We want the pressure at which InN (zinc blende) has a density of 7.214 g/cm³, to within 0.040 g/cm³, and we find it with r2SCAN calculations in the unnamed plane-wave code. The choice is limited to the settings that can actually be calculated, namely 0, 5, 10 and 15 GPa.

The search opens at 10 GPa, with a result of 7.289 g/cm³.
The value so far is too high. Since pressure raises the density, the next setting to try is 5 GPa, which gives 7.080 g/cm³.
The search ends without a match. Settings 5 GPa and 10 GPa sit next to each other and bracket the target of 7.214 g/cm³, but both results miss it by more than the tolerance. Of the two, 10 GPa comes closer, with 7.289 g/cm³. Drawing a straight line between them puts the target at roughly 8.2 GPa.